Target: a lattice parameter a of 5.4578 Å for SrIBr (P4/nmm), within 0.0040 Å. The setting varied is pressure, and each run is carried out with LAK in VASP 6.6.1. The permitted settings are fixed at 0, 0.5, 1 and 1.5 GPa, and no other values can be requested.

At 0 GPa, the initial run yields 5.5192 Å.

At this point the result is too high. It is known that pressure usually shortens the lattice parameters, so the search moves to 0.5 GPa, obtaining 5.4873 Å.

Drawing a straight line through the two most recent points suggests about 0.96 GPa. The closest setting that can be used is 1 GPa, yielding 5.4585 Å.

That is within the tolerance of the target value, and no further runs are needed.